Finding the share of B replaced by Ga at which CsBSe3 (P2_1/c) has the desired volume per atom

Calculations with PBE, run in SIESTA, are used to find the share of B replaced by Ga that gives CsBSe3 (P2_1/c) a volume per atom of 35.26 Å³ within 0.20 Å³. Only the settings 0, 25, 50, 75 and 100 % are available for runs.

The initial run at 75 % gives a value of 34.21 Å³. This is too low. One run does not show which direction to take, so a second run is made at 50 %. It gives 33.29 Å³.

Since the last step went in the wrong direction, 100 % is tried next. The result is 35.32 Å³. With 35.32 Å³ at 100 %, the target of 35.26 Å³ is met after three runs. By interpolation between the runs, the exact value of 35.26 Å³ corresponds to about 98.6 %.

The runs described above are tabulated here in chronological order.

```
share replaced (%)  volume per atom (Å³)
75                                 34.21
50                                 33.29
100                                35.32
```